### Change in volume per atom across gold-doped crystals that contain cobalt: finding a suitable candidate

We look among 10 gold-doped crystals that contain cobalt for one with a change in volume per atom of 2.57 %, to within 0.10 %. Each candidate is calculated separately with PBEsol in VASP.

From earlier calculations, the distance to the site's neighbours of each candidate is already known:

```
candidate   crystal structure                                                             defect  mean distance to neighbours (Å)
Co2NiS4                spinel                                         Au-doped, cell of 28 atoms                           2.3331
Co2NiRuSi8             P4/mmm                                         Au-doped, cell of 24 atoms                           2.5333
CoPdSi4                P4/mmm                                         Au-doped, cell of 24 atoms                           2.5417
CoNi3Si8                 Cmmm                                         Au-doped, cell of 24 atoms                           2.4914
HfCoPt6                P4/mmm                                         Au-doped, cell of 32 atoms                           2.7970
Al3CoPtRu                P4mm                                         Au-doped, cell of 24 atoms                           2.7870
Al3CoCu                  P3m1                                         Au-doped, cell of 30 atoms                           2.6455
CoSi2                    R-3m  Au-doped, −1% biaxial strain in the (111) plane, cell of 24 atoms                           2.4782
TaCo2             cubic Laves                                         Au-doped, cell of 24 atoms                           2.4645
AlCoCu2                  P4mm                                         Au-doped, cell of 32 atoms                           2.6895
```

In earlier results for gold-doped crystals that contain cobalt, candidates with a larger distance to the site's neighbours mostly showed a smaller change in volume per atom. That trend guides the selection here. The calculation for Au-doped CoSi2, our first candidate, returns 2.40 %. The result falls short, so we pick Au-doped TaCo2, with a smaller distance to the site's neighbours of 2.4645 Å. Its result is 2.60 %. This crystal falls within the tolerance of the target, so the search ends with it.